## Finding the strain along [001] under uniaxial stress that gives Bi2Se (I4_1/amd) a target mean nearest-neighbour distance

For Bi2Se (I4_1/amd), find the strain along [001] under uniaxial stress that gives a mean nearest-neighbour distance of 2.9459 Å, to within 0.0007 Å. You compute each setting with PBEsol in VASP. For this task, you pick your runs from 0, +0.5, +1 and +1.5 % and from nothing else.

You start at 0 % and obtain 2.9361 Å. So far the result is too low. We know that stretching a crystal usually moves its atoms apart. This tells us which side to search, and the next run uses +1 %, which gives 2.9455 Å. That meets the target within the tolerance. The search ends here, after two runs.